Which of 13 crystals of space group F-43m that contain selenium has a bulk modulus of 80 GPa, within 1 GPa? The bulk modulus is calculated for one candidate at a time with PET-OMat-S in UPET.

Earlier calculations give the formation energy of each candidate, as listed below.

| candidate | formation energy (eV/atom) |
|---|---|
| ZnCr4NiSe8 | -0.52 |
| MgSc4MnSe8 | -1.46 |
| LiInCo4Se8 | -0.42 |
| Mn4AlCuSe8 | -0.50 |
| MnAl4HgSe8 | -0.68 |
| LiAlCo4Se8 | -0.47 |
| AlNi4CuSe8 | -0.33 |
| VAl4HgSe8 | -0.64 |
| Al4GaHgSe8 | -0.66 |
| MgCr4CuSe8 | -0.60 |
| MgSc4ZnSe8 | -1.49 |
| Ti4AlCuSe8 | -0.99 |
| LiScCo4Se8 | -0.54 |

Earlier results for crystals of space group F-43m that contain selenium show that those with a higher formation energy mostly have a higher bulk modulus. This guides the choice of the next candidate.

1. The search starts with LiAlCo4Se8, whose bulk modulus comes out as 71 GPa.
2. Since the value is too low, the search turns to a higher formation energy, choosing AlNi4CuSe8 (-0.33 eV/atom). It gives 80 GPa.

This crystal is the one that was looked for, so the search ends after two runs.